The question considered here is which of 10 crystals that contain rubidium has a bulk modulus of 29.02 GPa, within 1.00 GPa. The bulk modulus is calculated for one candidate at a time with PBEsol in Quantum ESPRESSO 7.5. Previous calculations have established the volume per atom of all candidates. The values are collected in the table that follows.

```
candidate           volume per atom (Å³)
CsRb3H4 (Pm-3m)                     27.4
Rb2InAgBr6 (Fm-3m)                  32.0
RbKF2 (P4/mmm)                      20.4
Rb2TaNbO6 (P4/mmm)                  13.0
RbNa5 (P-3m1)                       44.1
Rb2PtH6 (Fm-3m)                     16.6
RbAlH4 (I-4m2)                      16.5
Rb4Br3Cl (Pm-3m)                    38.9
Cs2RbI3 (P-3m1)                     44.3
CsRbNaScF6 (F-43m)                  16.4
```

Within crystals that contain rubidium, earlier calculations show that a lower bulk modulus mostly accompanies a larger volume per atom. Candidates are chosen with this in mind.

For RbNa5, the first candidate, the calculation yields 4.88 GPa. The value lies below the target. The search therefore turns to Rb4Br3Cl, whose volume per atom of 38.9 Å³ is smaller, and obtains 14.45 GPa. On a linear estimate from the two most recent results, the target corresponds to a volume per atom near 31.0 Å³. The closest remaining candidate is Rb2InAgBr6, at 32.0 Å³. Its result is 29.04 GPa. The search thus ends with this crystal, whose value matches the target of 29.02 GPa within the tolerance.